A target formation energy among crystals that contain phosphorus

Which of 13 crystals that contain phosphorus has a formation energy of -0.6004 eV/atom, within 0.0200 eV/atom? We calculate the formation energy for one candidate at a time, using vdW-DF-C09 in SIESTA. The mean atomic mass is already known for every candidate. It is listed below.

| candidate | structure | mean atomic mass (u) |
|---|---|---|
| PSeS | C2/m | 47.34 |
| AlGa4P5 | R3m | 46.07 |
| Ga6SbAsP4 | C222 | 61.58 |
| FeMoPbP | Pm | 97.49 |
| FeMoBiP | Pm | 97.94 |
| Al3Sb2P | P3m1 | 59.24 |
| SiPbP2 | R3m | 74.31 |
| BSbAsP | R3m | 59.62 |
| FePTe3 | C2/m | 93.92 |
| Al2BP2N | P3m1 | 23.45 |
| AlPSe4 | I-4 | 62.31 |
| Al2InP2N | P3m1 | 40.79 |
| Al3As2P | P3m1 | 43.63 |

In earlier results for crystals that contain phosphorus, crystals with a higher mean atomic mass mostly show a higher formation energy. The choice of candidate follows this trend. Our first calculation is for Al3As2P. The formation energy is -0.5173 eV/atom. Too high. To bring the value down, we move to a lower mean atomic mass. The next candidate is Al2InP2N with 40.79 u, and it gives -0.3575 eV/atom. For Al2InP2N the value went the wrong way, although the rule of thumb said otherwise. The mean atomic mass alone does not decide the outcome, and we continue. We are above the target, so the next crystal should have a lower mean atomic mass. Al2BP2N fits, with 23.45 u, and gives -0.6059 eV/atom. We stop at Al2BP2N. Its value of -0.6059 eV/atom meets the target of -0.6004 eV/atom, after three runs in total.